### Finding a wanted maximum zone-centre phonon frequency without LO shift among crystals of space group P2/m

Using PET-OMat-S in UPET 0.3.1, I calculate the maximum zone-centre phonon frequency without LO shift of one candidate at a time until one of 16 crystals of space group P2/m reaches 902.99 cm⁻¹, within 30.00 cm⁻¹.

Earlier calculations give the mean nearest-neighbour distance of each candidate, listed in the table below.

| candidate | mean nearest-neighbour distance (Å) |
|---|---|
| Li2HfNiS4 | 2.40 |
| BaMgCd4Sb4 | 2.98 |
| YScIn2N4 | 2.33 |
| ZnSnPb6Te8 | 3.18 |
| SrZrZn4Sb4 | 2.80 |
| MnFe7 | 2.43 |
| CoAu3Sn4 | 2.68 |
| NiSbTe4 | 2.73 |
| NaCrMoS4 | 2.47 |
| W3MoSi8 | 2.61 |
| CoNiW2Si8 | 2.33 |
| Y2ScInN4 | 2.35 |
| HfV3O8 | 1.93 |
| MnFe2CoPd2 | 2.52 |
| Fe3Co8Pd | 2.48 |
| ReMoO6 | 1.88 |

For crystals of space group P2/m, earlier results suggest that the maximum zone-centre phonon frequency without LO shift is mostly lower where the mean nearest-neighbour distance is larger. I let this guide the search. I start with MnFe7, whose maximum zone-centre phonon frequency without LO shift comes out as 313.70 cm⁻¹. The value falls short of the target, so I move to ReMoO6, whose mean nearest-neighbour distance of 1.88 Å is smaller. The calculation gives 918.47 cm⁻¹. That matches the target of 902.99 cm⁻¹, and I stop after two runs.